### Screening crystals that contain scandium for a given band gap

The aim was to find, among 10 crystals that contain scandium, a crystal whose band gap is 2.30 eV to within 0.10 eV. Each candidate was calculated separately using HSE06 in the unnamed code. The table below gives the mean nearest-neighbour distance of the candidates, taken from earlier calculations.

```
candidate             mean nearest-neighbour distance (Å)
Y2Sc4As3Te3 (P-1)                                    2.79
ScAuO2 (R-3m)                                        2.06
ScCuS2 (I-42d)                                       2.38
ScAgS2 (P-42_1m)                                     2.55
ScAlN2 (Cmmm)                                        1.94
Sc2Ga4FeGe2 (I4/mmm)                                 2.56
La3ScO (Pm-3m)                                       2.78
Sc2Al2InN5 (C2/m)                                    2.09
Mg2Sc6N (Fm-3m)                                      2.43
ScIn2Cu3O6 (C2/m)                                    1.92
```

For crystals that contain scandium, previous results indicate that the mean nearest-neighbour distance and the band gap tend to move in opposite directions: where the mean nearest-neighbour distance is larger, the band gap is mostly smaller. This informs the order of candidates.

The first candidate is ScIn2Cu3O6, with a calculated band gap of 2.43 eV. Since the result is above the target, I chose a crystal with a larger mean nearest-neighbour distance, namely ScAlN2 (1.94 Å), which gave 3.73 eV. This result for ScAlN2 runs against the expected trend, so the mean nearest-neighbour distance cannot be relied on entirely. Since the result is above the target, I chose a crystal with a larger mean nearest-neighbour distance, namely ScCuS2 (2.38 Å), which gave 2.25 eV. This crystal is therefore the one that was sought.